Selecting from films with (11-20) faces by ionisation energy

The target is an ionisation energy of 9.72 eV, within 0.10 eV, among 11 films with (11-20) faces. Each candidate is calculated separately with PBEsol in VASP.

Earlier calculations supply the following values of band gap:

| candidate | crystal structure | film | band gap (eV) |
|---|---|---|---|
| AlGa4Sb2As3(11-20) | R3m | 8.3 Å | 0.75 |
| Sc2CuGeN4(11-20) | P-6m2 | 6.8 Å | 0.21 |
| ZrZnO3(11-20) | R3c | 10.6 Å | 3.04 |
| Ga2InSbAs2(11-20) | P3m1 | 4.2 Å | 1.29 |
| CdSnP2(11-20) | P3m1 | 4.1 Å | 1.53 |
| ScInO3(11-20) | P3m1 | 10.1 Å | 1.80 |
| Sn2PbSe3(11-20) | P-3m1 | 4.2 Å | 1.20 |
| GaAlSb2(11-20) | R3m | 10.9 Å | 0.43 |
| CsBiF6(11-20) | – | 8 Å, F at the surface | 3.33 |
| AlGa2P3(11-20) | P3m1 | 7.7 Å | 1.18 |
| CaCd2As2(11-20) | P-3m1 | 8.7 Å | 0.43 |

For films with (11-20) faces, earlier results link a larger band gap to a higher ionisation energy in most cases, which guides the choice of candidate.

For ScInO3(11-20), the first candidate, the ionisation energy is 4.45 eV. Too low. Moving to a larger band gap, the next candidate is CsBiF6(11-20) (3.33 eV), which yields 9.66 eV. This crystal is the one looked for, found after two runs.